## Finding the pressure that gives GeSn3O4 (C2/m) a set volume per atom

We sought the pressure at which the volume per atom of GeSn3O4 (C2/m) reached 15.148 Å³ to within 0.100 Å³, using rev-vdW-DF2 calculations in VASP 6.6.1. The available runs covered 0, 1.5, 3, 4.5 and 6 GPa and no other settings.

The first run, at 0 GPa, gave 17.500 Å³.

The result so far was too high. It is known that pressure lowers the volume per atom, so 1.5 GPa was chosen next and gave 16.584 Å³.

Following a straight line through the previous two runs to about 3.9 GPa, we ran at the nearest setting, 4.5 GPa, and obtained 15.482 Å³.

From a straight line through the last two points, the target lay at about 5.4 GPa. The run at 6 GPa, the nearest setting, gave 15.094 Å³.

That met the target. The final setting was 6 GPa, giving 15.094 Å³, after four runs.

For reference, the table gives every run in the order it was made.

```
pressure (GPa)  volume per atom (Å³)
0                             17.500
1.5                           16.584
4.5                           15.482
6                             15.094
```